**The biaxial strain in the (001) plane at which Ge5Sn3C2 (Imm2) reaches the wanted strain normal to the plane**

Our aim was to tune the biaxial strain in the (001) plane until the strain normal to the plane of Ge5Sn3C2 (Imm2) came within 0.300 % of -1.318 %. All runs were done in VASP with PBE. The runs were limited to -3, -1.5, +1.5 and +3 %, so no other settings were available to us.

At -3 %, the result is 3.000 %. So far the value is too high. We know that a crystal that is stretched in a plane usually gets thinner across it, so the next step was -1.5 %, which gave 1.324 %.

The linear estimate from the last two runs is about +0.9 %. We used +1.5 %, the nearest available setting, which gives -1.334 %. That is within the tolerance, so the search stops here.